Searching among films that contain germanium for a given work function

The aim is to identify, among 8 films that contain germanium, one with a work function of 4.64 eV within 0.03 eV, and to this end the candidates are calculated one at a time with LDA in GPAW 26.7.0.

Previous calculations supply the mean nearest-neighbour distance of all candidates considered here, which are listed in the following table.

| candidate | crystal structure | film | mean nearest-neighbour distance (Å) |
|---|---|---|---|
| CoNiSiGe(110) | P4mm | 6.6 Å | 2.297 |
| HfTiGe2(010) | Amm2 | 7.5 Å | 2.642 |
| W3Si4Ge2(010) | C2/m | 9.1 Å | 2.514 |
| Co2NiGe2(11-20) | P3m1 | 3.8 Å | 2.330 |
| SrLaGe4(11-20) | P6/mmm | 4.4 Å | 2.744 |
| TaMnGe4(100) | C2/m | 4.1 Å | 2.565 |
| Zr2Hf3Ge10(001) | – | 9 Å, Zr at the surface | 2.609 |
| WSiGe(001) | Cmcm | 4.6 Å | 2.544 |

Previous results for films that contain germanium suggest an opposing trend: where the mean nearest-neighbour distance is larger, the work function is mostly smaller, and the search draws on this.

The search begins with Co2NiGe2(11-20), whose work function comes out as 4.95 eV.

Because the value exceeds the target, W3Si4Ge2(010) is tried next, since its mean nearest-neighbour distance of 2.514 Å is larger. It returns 4.63 eV.

This crystal thus meets the target of 4.64 eV, which concludes the search.